# Dependence of the density of SnPbP2 (R3m) on the biaxial strain in the (0001) plane

This section determines the biaxial strain in the (0001) plane that brings the density of SnPbP2 (R3m) to 4.891 g/cm³, to within 0.010 g/cm³, using PET-MAD-S 1.6+D3(BJ) as implemented in UPET 0.3.1. Calculations are available only at the settings 0, +1.5, +3 and +4.5 %.

A first calculation at 0 % gives a value of 5.181 g/cm³. It is established that stretching a crystal usually lowers its density. Since the value so far is too high, the search moved to +3 %, where the calculation gave 4.975 g/cm³.

A linear estimate from the last two results places the target near +4.2 %. The closest setting that can be used is +4.5 %, and it yields 4.896 g/cm³. Since this value is within the tolerance of the target value, no further runs are needed.